Which of 11 crystals of the CsCl type has a maximum zone-centre phonon frequency without LO shift of 61 cm⁻¹, within 5 cm⁻¹? The maximum zone-centre phonon frequency without LO shift is calculated with PBE in VASP 6.6.1, one candidate at a time. From previous calculations, the bulk modulus of every candidate is known. The table lists them.

| candidate | bulk modulus (GPa) |
|---|---|
| TiRu | 214.58 |
| AlPt | 185.75 |
| MnCd | 71.17 |
| AlPd | 155.65 |
| AlNi | 159.20 |
| LaAg | 50.55 |
| KI | 12.47 |
| LuAg | 73.77 |
| NiGe | 133.52 |
| YMg | 41.79 |
| ScAg | 80.97 |

The choice is guided by a trend seen earlier for crystals of the CsCl type: those with a higher bulk modulus tend to have a higher maximum zone-centre phonon frequency without LO shift.

Candidate one is YMg, and it gives 222 cm⁻¹. That is too high, so a crystal with a lower bulk modulus is next: KI, whose bulk modulus is 12.47 GPa. It gives 64 cm⁻¹. This crystal fits the target, and the search ends here.